Goal: find which of 11 films with (11-20) faces has a surface energy of 1.995 J/m², within 0.040 J/m². The surface energy is calculated for one candidate at a time with EAM in LAMMPS.

Mean nearest-neighbour distance of each candidate, from earlier calculations:

<table>
<tr><th>candidate</th><th>crystal structure</th><th>film</th><th>mean nearest-neighbour distance (Å)</th></tr>
<tr><td>Ag(11-20)</td><td>hcp</td><td>8.6 Å</td><td>2.823</td></tr>
<tr><td>AlNi(11-20)</td><td>R-3m</td><td>5.5 Å</td><td>2.473</td></tr>
<tr><td>CoCu(11-20)</td><td>R-3m</td><td>6.1 Å</td><td>2.480</td></tr>
<tr><td>Ag3Au(11-20)</td><td>R-3m</td><td>7.4 Å</td><td>2.782</td></tr>
<tr><td>FeCo(11-20)</td><td>R-3m</td><td>8.7 Å</td><td>2.470</td></tr>
<tr><td>CoCu2Ag(11-20)</td><td>P3m1</td><td>3.9 Å</td><td>2.505</td></tr>
<tr><td>Ni2Pd(11-20)</td><td>P-3m1</td><td>5.2 Å</td><td>2.487</td></tr>
<tr><td>NiAg(11-20)</td><td>WC type</td><td>5.4 Å</td><td>2.525</td></tr>
<tr><td>AuPd(11-20)</td><td>R-3m</td><td>4.2 Å</td><td>2.641</td></tr>
<tr><td>Cu(11-20)</td><td>hcp</td><td>6.4 Å</td><td>2.513</td></tr>
<tr><td>AlNiCu(11-20)</td><td>P3m1</td><td>5.4 Å</td><td>2.503</td></tr>
</table>

Among films with (11-20) faces, a larger mean nearest-neighbour distance has mostly gone with a lower surface energy in earlier results, so that guides which candidate to try. AlNiCu(11-20) is calculated first and gives 1.538 J/m². That is below the target, so the next candidate should have a smaller mean nearest-neighbour distance: FeCo(11-20), whose mean nearest-neighbour distance is 2.470 Å. It gives 2.016 J/m². That matches the target of 1.995 J/m² within the tolerance. Search done after two runs.